Screening crystals that contain zirconium for a prescribed band gap

Which of 14 crystals that contain zirconium has a band gap of 3.78 eV, within 0.20 eV? Candidates are calculated one at a time with PBEsol in CP2K. The structures were not relaxed with the method used here but with r2SCAN. The candidates and their known mean atomic masses are listed below.

```
candidate	structure	mean atomic mass (u)
BaSrZrHfO6	P4/mmm	59.1
ZrPbBi2O6	Pmm2	81.2
ZrHf3O8	P-4m2	62.9
Zr2Hf3O10	I4/mmm	58.5
ZrSiO4	P2	30.6
ZrHf2Pb3O9	P4/mmm	80.9
ZrHfSn2O8	Pm	52.9
SrCaZr2O6	I-42m	40.6
ZrHfSe4	R-3m	97.6
Zr2Rh	I4/mcm	95.1
Zr3Hf3C4	P3m1	85.7
ZrRuSi	Ima2	73.5
ZrNbGe4	F222	79.1
ZrIn2F6	C2/m	48.3
```

We rely on a trend found in earlier results for crystals that contain zirconium. A higher mean atomic mass there mostly comes with a smaller band gap. This trend informs which candidate to try.

Starting with ZrNbGe4, the result is 0.00 eV. Too low a result calls for a lower mean atomic mass. The candidate SrCaZr2O6, at 40.6 u, gives 3.73 eV. This crystal is the one that was sought. Its value matches the target of 3.78 eV within the tolerance.